### Search for a target minimum direct gap among crystals that contain scandium

Among 13 crystals that contain scandium, a crystal is sought whose minimum direct gap equals 1.67 eV, within 0.10 eV. Each candidate is calculated in turn with PBEsol in SIESTA. Earlier calculations give the formation energy of each candidate, as listed below.

| candidate | formation energy (eV/atom) |
|---|---|
| Sc3AlInN5 (Cm) | -1.617 |
| Sc3Al2N5 (I4/mmm) | -1.893 |
| ScCoTe (half-Heusler) | -0.782 |
| ScAgSe2 (P2_12_12_1) | -1.110 |
| LaScAl2O6 (I-42m) | -3.379 |
| YScO3 (P2/m) | -3.757 |
| ScTa2AgO7 (P4/mmm) | -2.412 |
| Sc2GaInN4 (P3m1) | -1.176 |
| YSc3GaN5 (R3m) | -1.833 |
| NaScHf2O6 (I-42m) | -3.284 |
| Sc3TaO7 (C222_1) | -3.477 |
| ScInBi2O6 (R-3) | -2.020 |
| Sc2SnPbO6 (R3) | -2.639 |

Previous results show a trend within crystals that contain scandium: a higher formation energy mostly goes with a smaller minimum direct gap. The search uses this to choose.

The search starts with ScAgSe2, whose minimum direct gap is found to be 0.65 eV. Since the result falls short of the target, the next candidate is ScInBi2O6, with a lower formation energy of -2.020 eV/atom. Its result is 2.62 eV. According to a linear estimate from the last two results, the target corresponds to a formation energy of about -1.581 eV/atom. The nearest remaining candidate is Sc3AlInN5, at -1.617 eV/atom, which yields 1.67 eV. With this value inside the tolerance, the search is complete after three runs.